Calculations with PBE in VASP are used to find the biaxial strain in the (0001) plane at which the strain normal to the plane of MoSiC2 (P3m1) matches −0.936 %, with a tolerance of 0.090 %. Runs were possible at -1.5, -0.75, +0.75 and +1.5 % only, and the discussion below is confined to these settings.

The first calculation, at −1.5 %, gives 0.942 %. At +0.75 %, the calculation gives −0.478 %. This setting was selected because the preceding value was too high and because a crystal that is stretched in a plane usually gets thinner across it.

From the last two runs, a linear estimate gives about +1.48 %. Of the available settings, +1.5 % lies closest, and it yields −0.954 %. The result agrees with the target of −0.936 % to within the tolerance, so no further runs are required.